To find which of 12 crystals that contain boron comes within 20.00 GPa of a Young's modulus of 337.79 GPa, I ran rev-vdW-DF2 in CP2K for one candidate at a time.

The volume per atom for each candidate, from earlier calculations:

```
candidate    structure  volume per atom (Å³)
YB2             P6/mmm                 12.06
InBSbN            P3m1                 17.94
ScB2            P6/mmm                  9.94
MoB2            P6/mmm                  8.83
B2Te5             I4/m                 27.04
TaB2            P6/mmm                  9.11
BP         zinc blende                 11.65
BN         zinc blende                  5.95
BP            wurtzite                 11.76
B3AsP2            Imm2                 12.43
TiB2            P6/mmm                  8.50
BAs        zinc blende                 13.91
```

Earlier results for crystals that contain boron show that those with a larger volume per atom mostly have a lower Young's modulus. I used this to choose the candidates.

1. For InBSbN, the first candidate, the result is 108.40 GPa.
2. The value is too low, so a smaller volume per atom is needed. BP (wurtzite), at 11.76 Å³, gives 366.45 GPa.
3. A straight line through the last two results puts the target at a volume per atom of about 12.45 Å³. Of those left, B3AsP2 comes nearest (12.43 Å³), and it gives 336.03 GPa.

This is the crystal in question. The search is finished after three runs.